### BaTiO3 (Amm2): setting the band gap by varying the shear strain between [010] and [001]

The question is at which shear strain between [010] and [001] the band gap of BaTiO3 (Amm2) reaches 1.830 eV, within 0.010 eV. This is answered by calculations with PBEsol in VASP 6.6.1. It should be kept in mind that calculations are possible at 0, +1.5, +3 and +4.5 % and at no other settings.

Starting at +3 %, the result is 1.885 eV.

The value is above the target. Since a single run does not show which way to go, a second one was made at +4.5 %, giving 1.833 eV.

The result is close enough to the target of 1.830 eV, and two runs were needed in total.